Candidates are calculated one after another until one has a formation energy of −3.16 eV/atom, within 0.10 eV/atom. The pool holds 10 crystals of space group F-43m. The method is LAK in VASP 6.6.1. The following table shows the mean nearest-neighbour distance for each candidate. The values come from earlier calculations.

| candidate | mean nearest-neighbour distance (Å) |
|---|---|
| SrLiZrNbO6 | 2.175 |
| BaSrZrHfO6 | 2.259 |
| TiSiO4 | 1.649 |
| Li2AuSn | 2.846 |
| NbVMo2 | 2.770 |
| TiNbMo2 | 2.809 |
| TaNbW2 | 2.826 |
| BaSrHfPbO6 | 2.260 |
| TaRuW2 | 2.764 |
| RbKCrF6 | 2.082 |

Among crystals of space group F-43m, a larger mean nearest-neighbour distance mostly goes with a higher formation energy. This rule comes from earlier results. It is used to pick the next candidate.

The calculation for TaNbW2 comes first. Its formation energy is −0.02 eV/atom.

The value is too high. The search moves to a smaller mean nearest-neighbour distance. For RbKCrF6, with 2.082 Å, the result is −3.04 eV/atom.

The target is lower. Hence TiSiO4 is tried, whose mean nearest-neighbour distance is smaller at 1.649 Å. Its value is −3.14 eV/atom.

This crystal meets the target of −3.16 eV/atom. The search ends here.